# Matching a set maximum atomic spin moment within crystals that contain aluminium

For 14 crystals that contain aluminium, the question is which one has a maximum atomic spin moment of 4.70 μB, give or take 0.20 μB. The maximum atomic spin moment of each candidate is calculated in turn with PBE+U in VASP. For each candidate, the volume per atom is already known from earlier calculations:

| candidate | structure | volume per atom (Å³) |
|---|---|---|
| Gd3Al2P4 | C2/c | 21.42 |
| GdLu2Al9Ni6 | P6/mmm | 15.70 |
| Gd4Al16Ni3 | P4/mmm | 17.92 |
| Mn3Al2Ge4O14 | P321 | 11.57 |
| LiAlNi3O5 | C2/m | 8.90 |
| LiAlNi2O4 | P4/nmm | 11.12 |
| EuAl8Ir4 | I4/mmm | 16.25 |
| Al2Fe2Bi2O9 | Pbam | 13.42 |
| Al2Fe2Sb2O9 | Pbam | 13.18 |
| EuAl8Cu4 | I4/mmm | 15.76 |
| Gd3MgAlS7 | P6_3 | 21.56 |
| RbAlCoF6 | Imma | 14.75 |
| GdAl6Fe6 | Immm | 14.18 |
| Al2Co2O5 | P6_3/mmc | 10.53 |

The choice of candidates follows a pattern seen in earlier results for crystals that contain aluminium: a larger volume per atom mostly comes with a larger maximum atomic spin moment. The search begins with Al2Co2O5, which gives 2.68 μB. Too low. The search turns to GdAl6Fe6, whose volume per atom of 14.18 Å³ is larger, and finds 7.00 μB. By a linear estimate from the last two results, the target corresponds to a volume per atom of about 12.24 Å³. Among those left, Mn3Al2Ge4O14 is nearest with 11.57 Å³. It gives 4.67 μB. That makes it the crystal sought, and the search stops after three runs.